Setting the band gap of BP (wurtzite) by pressure

At which pressure does the band gap of BP (wurtzite) come to 0.61 eV, within 0.01 eV? Calculations with LDA in Elk answer this. Only the settings 0, 2.5, 5, 7.5 and 10 GPa can be run.

The search starts at 2.5 GPa, which gives 0.73 eV. With the value too high and no direction yet known, the next setting is 0 GPa. Result: 0.80 eV. By a linear estimate, the target lies at about 6.8 GPa. Running at the nearest available setting, 7.5 GPa, gives 0.61 eV. The result meets the target of 0.61 eV within tolerance. The search ends after three runs.

For reference, the runs described above are tabulated here in chronological order.

\begin{tabular}{lr}
\hline
pressure (GPa) & band gap (eV) \\
\hline
2.5 & 0.73 \\
0 & 0.80 \\
7.5 & 0.61 \\
\hline
\end{tabular}